**Finding the share of Ta replaced by Nb at which TaB2 (P6/mmm) reaches a target Debye temperature**

Goal: find the share of Ta replaced by Nb that gives TaB2 (P6/mmm) a Debye temperature of 810 K, to within 10 K. Method: PET-OMAD-S in UPET. Runs are possible only at 0, 33.3, 66.7 and 100 %.

First run: 33.3 %. Result: 663 K.
That is below the target. A single run cannot tell the direction, so we also try 66.7 %. It gives 727 K.
The value moved the right way. It is still short of the target. At 100 %, further on, it is 810 K.
Close enough. The search stops after three runs.